My target is an electron affinity of 4.90 eV for Bi2Sb2Te3Se3 (single layer), with a tolerance of 0.02 eV. I vary the biaxial strain in its plane and calculate each setting with HSE06@PBE in GPAW. All structures were relaxed beforehand with PBE, and I kept them fixed for the calculations reported here. I can only run calculations at the following settings: -1.6, -0.8, 0, +0.8 and +1.6 %.

My first calculation was at 0 %. The result is 4.71 eV. The value is too low so far. With only one point the direction is unknown, so next I calculated at +1.6 % and got 4.89 eV. Since this is within the tolerance, no further runs were needed.